CuPN2 (I-42d): finding the biaxial strain in the (110) plane for a given mean nearest-neighbour distance

Search for the biaxial strain in the (110) plane that brings the mean nearest-neighbour distance of CuPN2 (I-42d) to 1.742 Å, within 0.001 Å. The values are calculated with PET-OMat-S+D3(BJ) in UPET 0.3.1. Runs can be made only at -2.4, -1.6, -0.8 and 0 %. Settings in between cannot be run.

Start at 0 %. Result: 1.758 Å. Because stretching a crystal usually moves its atoms apart and the current value is too high, the next setting to try is -0.8 %. This yields 1.750 Å. From the last two runs, a straight line puts the target at about -1.60 %. At -1.6 % the value is 1.741 Å. That meets the tolerance, and the search stops after three runs.